This search goes through 9 crystals of space group P4/mmm to find an effective hole mass of 1.5 mₑ within 0.1 mₑ. The calculations use PBEsol in VASP 6.6.1, one candidate at a time. The table below gives the minimum direct gap of each candidate. All values come from earlier calculations.

| candidate | minimum direct gap (eV) |
|---|---|
| BaTiSO2 | 0.788 |
| CsNaPb2Br6 | 1.472 |
| ZrTi2Pb3O9 | 1.592 |
| CsNaPb2Cl6 | 1.868 |
| SrHfSnPbO6 | 2.449 |
| K4HF3 | 4.173 |
| CsLiPb2Br6 | 1.500 |
| La2MgTiO6 | 1.817 |
| CsNaPb2I6 | 1.216 |

For crystals of space group P4/mmm, earlier results link the minimum direct gap to the effective hole mass. Those with a larger minimum direct gap mostly have a larger effective hole mass. The search makes use of this trend.

Candidate 1 is CsNaPb2I6. Its effective hole mass is 0.1 mₑ.

Too low a result calls for a larger minimum direct gap. The candidate K4HF3, at 4.173 eV, gives 1.5 mₑ.

The result agrees with the target of 1.5 mₑ within the tolerance. This crystal is the one looked for.